The aim is to find the pressure at which the lattice parameter b of SrMgZrHfO6 (Pmm2) reaches 5.7573 Å, within 0.0050 Å. Calculations with PET-MAD-S 1.6 in UPET answer this. Each calculation must use one of the settings 0, 2, 4 and 8 GPa. Settings outside this list are not available.

The search begins at 0 GPa, which gives 5.8123 Å.

The last result was too high. The correction follows from the fact that pressure usually shortens the lattice parameters. The next run was made at 4 GPa. This gave 5.7601 Å.

With this result, the target of 5.7573 Å is met within the tolerance. The search is complete.